Sought is the biaxial strain in the (001) plane at which MgO (rock salt) has a minimum direct gap of 7.319 eV, within 0.010 eV. Calculations with G0W0@PBE in VASP 6.6.1 are used. The crystal structures were relaxed with PBEsol before these calculations. The settings available for runs are limited to -1.5, -1, -0.5 and 0 %.

The first run, at 0 %, gives 7.156 eV.

With the end of the range already tried and found too low, the remaining settings all lay on one side. Of these, −0.5 % was chosen next. It gave 7.229 eV.

Linear estimation from the last two runs gives about −1.12 %. The run is made at −1 %, the closest available, with the result 7.296 eV.

Not far enough yet. The next run is made further on, at −1.5 %, and gives 7.361 eV.

The target of 7.319 eV is bracketed by the adjacent settings −1.5 % and −1 %, neither of which is close enough. The best available result is therefore 7.296 eV, from −1 %. A straight line between the two results reaches 7.319 eV at approximately −1.18 %.